Among 14 crystals that contain nitrogen, the one with an effective hole mass of 0.329 mₑ, within 0.030 mₑ, is sought. The effective hole mass is calculated for one candidate at a time with PBE in VASP 6.6.1.

The following table lists the band gap of the candidates as determined in earlier calculations.

\begin{tabular}{lrr}
\hline
candidate & structure & band gap (eV) \\
\hline
Y2Sc3Al3N8 & Pmm2 & 0.544 \\
Al6Ga2P7N & Cm & 0.598 \\
Sc4AlInN6 & Pmmn & 0.937 \\
AlB3N4 & P3m1 & 3.628 \\
Sc4InN5 & Immm & 0.603 \\
YAl2InN4 & P-42m & 1.261 \\
YSc4GaN6 & P2/m & 0.335 \\
Y2GaInN4 & I-4m2 & 1.386 \\
HfGeSn2N4 & Cm & 1.328 \\
B2PN & Ima2 & 0.315 \\
Sc2AlGaIn2N6 & Pmm2 & 1.434 \\
Y2GaInN4 & Cm & 0.818 \\
ScAlIn2N4 & C2 & 1.494 \\
MgZn3Ge2Sn2N8 & P1 & 0.968 \\
\hline
\end{tabular}

The choice of the next candidate was guided by earlier results for crystals that contain nitrogen, according to which the effective hole mass mostly rises with the band gap. A first calculation is performed for Al6Ga2P7N and yields an effective hole mass of 0.498 mₑ. This result is too high, so a crystal with a smaller band gap is taken next: B2PN, with a band gap of 0.315 eV. It gives 0.308 mₑ. This is within the tolerance of the target, 0.329 mₑ, and this crystal is therefore identified as the one sought. The search ended after two runs.